Which of 10 crystals that contain lanthanum has a maximum zone-centre phonon frequency without LO shift of 452 cm⁻¹, within 20 cm⁻¹? The maximum zone-centre phonon frequency without LO shift is calculated with SevenNet-0 in SevenNet, one candidate at a time. We begin from earlier calculations, which give the following volume per atom for the candidates.

```
candidate,volume per atom (Å³)
KLaC2O6 (Pmn2_1),14.334
LaTiFe4Si4 (C2/m),14.450
BaLaCu2O6 (P4/mmm),12.170
KLaSn2O6 (I-42m),13.737
La2YAlO6 (C2/m),13.412
LaAuSi (I4_1md),23.509
LaTiSeO2 (P4/mmm),16.557
LaYAl2O6 (P4/mmm),10.679
Cs2LiLaF6 (Fm-3m),18.995
CsLaAl2Ge2 (Pmm2),27.284
```

In crystals that contain lanthanum, as earlier results show, the maximum zone-centre phonon frequency without LO shift is mostly lower where the volume per atom is larger. This points to which candidate to take.

We begin with LaYAl2O6. Its maximum zone-centre phonon frequency without LO shift comes out as 784 cm⁻¹.

This is too high, so the next candidate should have a larger volume per atom: LaTiFe4Si4, with 14.450 Å³. It gives 448 cm⁻¹.

No further crystals need to be checked, since this one is within the tolerance of the target.